Calculations with PBE in CP2K, carried out for one candidate at a time, are used to find which of 13 crystals that contain selenium has a bulk modulus of 58 GPa within 2 GPa. Each candidate's volume per atom has been determined in earlier calculations. The values are as follows.

```
candidate,volume per atom (Å³)
ZnHgTeSe (R3m),30.4
Hg4Te3Se (R3m),35.7
Sn4TeSe3 (Pm-3m),29.5
Pb4SeS3 (Pm-3m),27.9
GeSe (rock salt),22.7
TiMoSeS (P3m1),15.8
Cd2TeSe (P3m1),33.1
CdPb2Te2Se (P-3m1),31.4
Ge2Se3S (C2),28.5
Sr2SeS (P4/mmm),29.7
Rb2SeBr6 (Fm-3m),35.8
ZnIn2Se4 (I-4),28.5
AlGaCu2Se4 (P-3m1),23.4
```

For crystals that contain selenium, previous results show a lower bulk modulus in most cases where the volume per atom is larger. This relation directs the search. The initial calculation, for Hg4Te3Se, yields 36 GPa. This is too low, so a crystal with a smaller volume per atom is taken next: CdPb2Te2Se, whose volume per atom is 31.4 Å³. It gives 44 GPa. Following a straight line through the two most recent results leads to a volume per atom near 23.9 Å³. The next candidate is therefore AlGaCu2Se4, at 23.4 Å³, giving 55 GPa. Joining the two latest results by a straight line gives a volume per atom of roughly 21.2 Å³ for the target. Among those left, GeSe (22.7 Å³) is nearest, and its result is 58 GPa. After four runs, the search ends with GeSe, whose value of 58 GPa meets the target.